A search among crystals of space group R3 that contain oxygen for a chosen minimum optical phonon frequency

The task is to identify, from 10 crystals of space group R3 that contain oxygen, a crystal whose minimum optical phonon frequency equals 148 cm⁻¹ within 4 cm⁻¹. I proceed candidate by candidate, calculating the minimum optical phonon frequency with SevenNet-0 in SevenNet.

For each candidate I already have the bulk modulus from previous calculations, which the following table lists.

| candidate | bulk modulus (GPa) |
|---|---|
| LiZr2BiO6 | 87 |
| YScAl2O6 | 173 |
| Sc3InO6 | 164 |
| Sc2GaInO6 | 169 |
| ScIn3O6 | 156 |
| Ba3Mg2CdB3O9F3 | 75 |
| Ba3CaMg2B3O9F3 | 74 |
| CsKHfH6O6 | 29 |
| La2TiBiO6 | 65 |
| ScRuBi2O6 | 88 |

Earlier results for crystals of space group R3 that contain oxygen show that those with a higher bulk modulus mostly have a higher minimum optical phonon frequency. I use this to guide the choice of the next candidate. A first calculation, for Sc2GaInO6, gives 154 cm⁻¹. Since the value exceeds the target, the next candidate should have a lower bulk modulus. I chose Sc3InO6 (164 GPa) and obtained 151 cm⁻¹. With this, I have found the crystal sought. The search took two runs.